The aim is to find the biaxial strain in the (001) plane at which SrHfO3 (Imma) has a volume per atom of 13.089 Å³, to within 0.060 Å³. Runs are made with PET-MAD-S 1.6 in UPET. The available settings are -3, -1.5, 0, +1.5 and +3 %. Runs at other values are not possible.

We start at 0 % and obtain 13.664 Å³. Current value: too high. Because stretching a crystal usually gives it more volume, the search moves toward -1.5 %. Result: 13.386 Å³.

Drawing a straight line through the last two points puts the target near -3.1 %. We run at -3 %, the closest setting, and get 13.103 Å³. With this, the target 13.089 Å³ is met within the tolerance. The search is complete.